Among 17 crystals of three elements, the search is for a crystal with a maximum zone-centre phonon frequency without LO shift of 359.9 cm⁻¹, allowing 10.0 cm⁻¹. Each candidate's maximum zone-centre phonon frequency without LO shift is computed in turn with MACE-MPA-0 in MACE.

Earlier calculations provide the mean nearest-neighbour distance of each candidate, as listed below.

```
candidate  structure  mean nearest-neighbour distance (Å)
V2WC3         I4/mmm                               2.0581
HfMn4Al8      I4/mmm                               2.5698
NiPdSi2         P2_1                               2.4050
Ni5Pd2Pt        Cmmm                               2.5810
Si4GeSn         P3m1                               2.4261
Cu3HgC         Pm-3m                               2.1662
FeCoPt          C2/m                               2.6091
ZrTa2N3       I4/mmm                               2.2093
Co2RuMo       P4/mmm                               2.5985
Cr3SiP       P-42_1m                               2.2471
Al6RhIr5      P4/mmm                               2.6022
ZrTiGe         P-62m                               2.6897
Hg2SeS          R-3m                               2.8353
HfCr3N4         Cmmm                               2.0868
Ta2WN3           P-6                               2.0478
HfNb3O8         R-3m                               2.1711
Ti2SnO          Cmmm                               2.2351
```

Previous results for crystals of three elements reveal that the mean nearest-neighbour distance and the maximum zone-centre phonon frequency without LO shift tend to move in opposite directions, those with a larger mean nearest-neighbour distance mostly having a lower maximum zone-centre phonon frequency without LO shift. This helps to narrow the search.

The first candidate is ZrTiGe, whose maximum zone-centre phonon frequency without LO shift comes out as 274.6 cm⁻¹. Too low, then. Moving to a smaller mean nearest-neighbour distance leads to HfMn4Al8 (2.5698 Å), for which the calculation returns 366.5 cm⁻¹. With this value close to 359.9 cm⁻¹, the search has found its crystal after two runs.